This entry looks for the strain along [110] under uniaxial stress at which SrCaZrTiO6 (P4/n) has a volume per atom of 12.66 Å³, within 0.02 Å³. The runs use PET-OMat-S in UPET. Calculations can be run at -2.4, -1.2, 0, +1.2 and +2.4 % and at no other settings.

First run: 13.01 Å³ at +2.4 %. The last result was too high. The choice of the next setting follows from the fact that stretching a crystal usually gives it more volume. That setting is +1.2 %. It yields 12.92 Å³. A straight line through the last two runs reaches the target at about -2.3 %. The nearest available setting is -2.4 %. It gives 12.65 Å³. The result meets the target within the tolerance. No further runs are needed.